This study searches 14 crystals that contain fluorine for a band gap of 12.52 eV within 0.40 eV. Each candidate is evaluated in turn with G0W0@PBEsol as implemented in VASP. The calculations employ structures relaxed in advance with PBE. For each candidate, the mean atomic mass is available in advance and is shown below.

| candidate | mean atomic mass (u) |
|---|---|
| KF (rock salt) | 29.05 |
| CsRbSiF6 (F-43m) | 40.05 |
| NaBF4 (Cmcm) | 18.30 |
| BaPbF4 (R-3m) | 70.09 |
| InF3 (ReO3 type) | 42.95 |
| Ca2NF (P-3m1) | 28.29 |
| SrF2 (fluorite) | 41.87 |
| CaCdF4 (P4/mmm) | 38.08 |
| BaZnAsF (P4/nmm) | 74.16 |
| CaF2 (fluorite) | 26.02 |
| Al4N3F3 (C2) | 20.69 |
| TlAuSnF6 (P3m1) | 70.45 |
| AlF3 (ReO3 type) | 20.99 |
| CaMgF4 (P4/mmm) | 23.40 |

Earlier results for crystals that contain fluorine indicate that those with a higher mean atomic mass mostly have a smaller band gap, and this trend guides the choice of candidates.

The first candidate, BaZnAsF, gives a band gap of 0.88 eV. As this falls short of the target, a crystal with a lower mean atomic mass is chosen next: Al4N3F3, with 20.69 u, which gives 4.88 eV. Since the result lies below the target, the next candidate should have a lower mean atomic mass. The choice is NaBF4 (18.30 u), giving 12.62 eV. This crystal thus satisfies the target, and the search ends after three runs in total.